On the pressure needed for a given density of states near the Fermi level in Ta (bcc)

At which pressure does the density of states near the Fermi level of Ta (bcc) reach 1.31 states/eV per atom, within 0.01 states/eV per atom? Calculations with PBE in Quantum ESPRESSO 7.5 answer this. Runs could be performed at 0, 5, 10 and 20 GPa and at no other settings.

Starting at 0 GPa, the value obtained is 1.35 states/eV per atom. With the first run placed at the extreme end of the range and its result too high, the search could only move in one direction. 10 GPa was therefore tried next, giving 1.28 states/eV per atom. On a straight line through the two latest results, the target falls at about 5.7 GPa, and the run at 5 GPa, the nearest available setting, gives 1.31 states/eV per atom. Since this is within the tolerance of the target value, the search was complete after three runs.